Among 12 crystals that contain molybdenum, the one with a density of states near the Fermi level of 0.29 states/eV per atom, within 0.02 states/eV per atom, is sought. The density of states near the Fermi level is calculated with r2SCAN in the unnamed plane-wave code for one candidate at a time. The mean nearest-neighbour distance of each candidate, known from earlier calculations, is listed below.

```
candidate,mean nearest-neighbour distance (Å)
Pd2Mo (I4/mmm),2.713
HfTaMoC3 (P3m1),2.225
TaWMoAs3 (R3),2.567
Nb4MoCN4 (P3m1),2.202
Nb3MoN4 (P-6m2),2.190
Ti2GaMo (P4/mmm),2.723
V3Mo (P4/mmm),2.617
Ti2VMoSi4 (Pmm2),2.567
HfMoSi (Fmmm),2.612
Ti2MoSi4Ge2 (C222),2.547
VMoN2 (P-3m1),2.088
TaMo3 (P4/mmm),2.747
```

Among crystals that contain molybdenum, earlier results show that the density of states near the Fermi level is mostly higher where the mean nearest-neighbour distance is larger. The candidates are chosen with this in mind.

1. The search starts with Nb4MoCN4, which gives 0.23 states/eV per atom.
2. A larger mean nearest-neighbour distance is sought in the next candidate because the last result lies below the target. This leads to Ti2MoSi4Ge2, with 2.547 Å, which gives 0.28 states/eV per atom.

This is within the tolerance around the target of 0.29 states/eV per atom, so this crystal is the one sought. The search is ended after two runs.